## The bulk modulus across crystals of two elements and the crystal closest to a target

We search 13 crystals of two elements for a bulk modulus of 82.83 GPa, within 9.00 GPa, calculating one candidate after another with revPBE+D3(BJ) in CP2K. For each candidate, the volume per atom is already known from earlier calculations, as listed here.

<table>
<tr><th>candidate</th><th>volume per atom (Å³)</th></tr>
<tr><td>GaAs (zinc blende)</td><td>22.600</td></tr>
<tr><td>AgTe3 (Im-3m)</td><td>27.294</td></tr>
<tr><td>ZnO (wurtzite)</td><td>12.184</td></tr>
<tr><td>InAs (zinc blende)</td><td>28.370</td></tr>
<tr><td>Bi2Te3 (R-3m)</td><td>33.001</td></tr>
<tr><td>SiO2 (rutile)</td><td>7.824</td></tr>
<tr><td>CdSe (zinc blende)</td><td>28.352</td></tr>
<tr><td>AlAs (rock salt)</td><td>17.389</td></tr>
<tr><td>MgO (rock salt)</td><td>9.421</td></tr>
<tr><td>AgSe3 (Im-3m)</td><td>20.296</td></tr>
<tr><td>AlN (wurtzite)</td><td>10.172</td></tr>
<tr><td>AlN (rock salt)</td><td>7.990</td></tr>
<tr><td>AlSb (rock salt)</td><td>22.410</td></tr>
</table>

In earlier results for crystals of two elements, the bulk modulus was mostly lower where the volume per atom was larger. This tells us which candidate to try next.

Starting with AlAs, we get 96.83 GPa. Too high, which points to a larger volume per atom. AlSb, at 22.410 Å³, gives 72.67 GPa. The linear estimate from the last two results is a volume per atom of about 20.299 Å³. Of those left, AgSe3 is nearest at 20.296 Å³: 82.40 GPa. That matches the target 82.83 GPa within the tolerance, so this is the crystal we wanted.